Among 8 crystals of the CsCl type, we searched for one with a lattice parameter a of 2.460 Å, within 0.020 Å, calculating the lattice parameter a with r2SCAN in the unnamed code for one candidate at a time. The previously known mean atomic mass of the candidates is tabulated below.

```
candidate,mean atomic mass (u)
CoSn,89
CoGe,66
MnNi,57
TiRu,74
ScRh,74
CoSi,44
ZnCd,89
CoB,35
```

Candidates were chosen according to earlier findings for crystals of the CsCl type, in which a higher mean atomic mass mostly accompanied a larger lattice parameter a.

1. First, 3.067 Å was obtained for TiRu.
2. The value lay above the target, and the search moved to a lower mean atomic mass. The candidate CoB, with a mean atomic mass of 35 u, gave 2.459 Å.

This crystal was accordingly the one sought, and no further candidates were examined after two runs.